Selecting from crystals that contain nitrogen by formation energy

We seek, among 16 crystals that contain nitrogen, a crystal whose formation energy is -1.9038 eV/atom to within 0.0800 eV/atom. Each candidate is calculated in turn using PET-MAD-S 1.6 in UPET. The mean nearest-neighbour distance of each candidate is known from earlier calculations and is listed below.

```
candidate,structure,mean nearest-neighbour distance (Å)
ZrHfN2,P3m1,2.265
Al2In2BN5,R3m,1.833
Al3AsPN,Imm2,2.187
Sc2AlGaN4,Pmm2,1.989
YSc2AlGaN5,Cm,2.098
Zr2HfN3,P2/m,2.270
Ga3BiN4,Pm,1.976
LuN,rock salt,2.357
Sc2AlGaN4,P4/mmm,2.131
VMo3N4,P2/m,2.127
Al4N3F3,C2,1.858
Si3Pb3N8,Pm,1.854
Li2SeC2SN2,Pm,1.498
TiPN3,Amm2,1.701
NbV3N5,Cm,1.932
Hf2TiNbN2,Amm2,2.124
```

The choice is guided by a trend seen in earlier results for crystals that contain nitrogen: a larger mean nearest-neighbour distance mostly comes with a lower formation energy.

We begin with TiPN3 and obtain -1.0171 eV/atom. This result is too high. A crystal with a larger mean nearest-neighbour distance is tried next. That is Sc2AlGaN4 (Pmm2), with a mean nearest-neighbour distance of 1.989 Å. It gives -1.4817 eV/atom. Drawing a straight line through the last two points gives a target mean nearest-neighbour distance of about 2.251 Å. The candidate closest to this is ZrHfN2, with 2.265 Å. It yields -1.9502 eV/atom. The condition is satisfied, and the search is complete after three runs.